### Finding the biaxial strain in the (001) plane that gives ZrHfN2 (C2/m) its wanted volume per atom

For ZrHfN2 (C2/m), we search for the biaxial strain in the (001) plane that yields a volume per atom of 11.504 Å³ within 0.010 Å³, running PBEsol calculations in VASP 6.6.1. Only the settings -1, -0.5, 0, +0.5 and +1 % enter the calculations, so the answer must come from among them.

The first run, at 0 %, gives 11.570 Å³.

The value so far is too high. Since stretching a crystal usually gives it more volume, the search moves to −0.5 %, which gives 11.501 Å³. The value now falls within the tolerance, which ends the search after two runs.